## Searching crystals that contain germanium for a target minimum direct gap

The aim is to find, among 8 crystals that contain germanium, a crystal whose minimum direct gap comes to 2.931 eV within 0.090 eV. The minimum direct gap of one candidate at a time is calculated with r2SCAN in the unnamed plane-wave code. The crystal structures used here had already been relaxed with PBE before these calculations were run.

Before any calculation of the target property, the mean atomic mass of every candidate was already available, as listed below.

```
candidate     structure  mean atomic mass (u)
Zr3Ge3N8             R3                  43.1
Sc2GeTe3Se         Imm2                  89.2
ZrSi2Ge2SnN8         Pm                  37.4
K2Au2GeSe4         Fddd                  95.6
Mg4SiGeO8           I-4                  23.3
Zn3GeO4             R3m                  41.6
MgGeO3             C2/m                  29.0
HfGe5N8              Pm                  46.7
```

The choice of candidates followed a trend seen in earlier results for crystals that contain germanium, where a higher mean atomic mass mostly comes with a smaller minimum direct gap.

A first calculation, for Mg4SiGeO8, returns 4.234 eV. The result is too high. A crystal with a higher mean atomic mass is chosen next, namely HfGe5N8, with 46.7 u, and the calculation gives 1.962 eV. A straight line through the last two results puts the target at a mean atomic mass of about 36.7 u. Of the candidates left, ZrSi2Ge2SnN8 comes closest, with 37.4 u, and gives 2.260 eV. To bring the value up, the search turns to MgGeO3, which has a lower mean atomic mass of 29.0 u. Its result is 3.395 eV. For this search, the expected mean atomic mass lay between 29.0 u and 37.4 u, as indicated by the results so far and by the rule used to choose candidates. Since no untried candidate has a mean atomic mass in that window, the search was ended there. The closest value came from MgGeO3, at 3.395 eV.